Which value of the share of Te replaced by S brings AlTe (rock salt) to the wanted lattice parameter a

I wanted to find the share of Te replaced by S at which AlTe (rock salt) has a lattice parameter a of 5.78 Å (tolerance 0.03 Å), so I ran VASP with r2SCAN-L at several settings. I can't choose the setting freely. The runs can be done at 0, 25, 50, 75 and 100 % and at no other values.

I started at 0 % and got 5.83 Å. The value from my first run was too high, and that run had used the last setting available in that direction. That left one side only, so I tried 50 % and got 5.55 Å.

The results at 0 % and 50 % enclose the target, and a run at 25 % between them gave 5.70 Å. I could not find a setting within the tolerance. The target, 5.78 Å, lies between what I got for 0 % and for 25 %, which are next to each other in the list. 0 % is closer, with 5.83 Å, and linear interpolation suggests the target would be reached near 10 %.